Using LDA in the unnamed plane-wave code, we look for the share of Ga replaced by Al that brings the volume per atom of GaN (P4_2/mnm) to 10.97 Å³, within 0.05 Å³. The set of allowed settings is limited to 0, 25, 50, 75 and 100 %.

We start at 0 %. This gives 11.57 Å³. The first run was made at an extreme setting, and the result was above the target. This leaves settings on one side only. We therefore try 25 % next and obtain 11.33 Å³.

The direction is right and the step too small. The next run, at 75 %, gives 10.87 Å³. One result at 25 % and one at 75 % enclose the target. The next step is 50 %, between them, with a result of 11.10 Å³. Neither 50 % nor 75 % gives a result within the tolerance, although 10.97 Å³ lies between their results and no setting exists between them. Of the two, 75 % is closer, with 10.87 Å³. If we draw a straight line between the two results, it meets the target at about 64 %.